We want to find the share of Zn replaced by Cd at which ZnO (zinc blende) has a Poisson's ratio of 0.4171, allowing a tolerance of 0.0030. The calculations use r2SCAN in the unnamed plane-wave code. The calculations are restricted to the following settings: 0, 25, 50, 75 and 100 %.

The first run, at 50 %, gives 0.4069. The value is below the target. Since one run alone does not indicate the direction, we try 100 %, which gives 0.4309. A straight line through the last two runs reaches the target at about 71 %. The nearest available setting is 75 %, which gives 0.4183. This is within the tolerance, and the search ends with three runs in total.

The table below lists all runs described above, in the order in which they were made.

| share replaced (%) | Poisson's ratio |
|---|---|
| 50 | 0.4069 |
| 100 | 0.4309 |
| 75 | 0.4183 |